At what biaxial strain in the (001) plane does the strain normal to the plane of TiNbN2 (P4/mmm) come to −0.596 %, within a tolerance of 0.070 %? This is settled by calculations at the r2SCAN level in VASP. Calculations are, however, available only at -1.6, -0.8, +0.8 and +1.6 %, so the answer must be drawn from these settings alone.

The first run, at −0.8 %, gives 0.433 %.
+0.8 % is the setting taken next. The reasoning is straightforward: the value is at present too high, and a crystal that is stretched in a plane usually gets thinner across it. At +0.8 % the calculation gives −0.356 %.
A linear estimate from the last two points places the target near +1.29 %, so the next run is at +1.6 %, the closest setting available. It gives −0.618 %.
The target of −0.596 % is thereby met to within the tolerance, and the search stops here.